# Determination of the biaxial strain in the (10-10) plane yielding a specified volume per atom for Al4GaSb3P2 (R3m)

The question is at which biaxial strain in the (10-10) plane the volume per atom of Al4GaSb3P2 (R3m) comes to 25.179 Å³, within 0.040 Å³. It was answered by calculations with PBEsol using VASP 6.6.1. Only the values -2.25, -1.5, -0.75 and 0 % can be sampled in the calculations.

The calculation at -1.5 %, the first of the series, gave 24.915 Å³. Because stretching a crystal usually gives it more volume, a value that is too low indicates on which side the next setting should lie. Accordingly, 0 % was tried, with a result of 25.410 Å³. By a linear estimate, the target is reached at about -0.70 %. The run at the nearest setting, -0.75 %, yielded 25.161 Å³. With this, the target was reached to within the tolerance after three runs in total.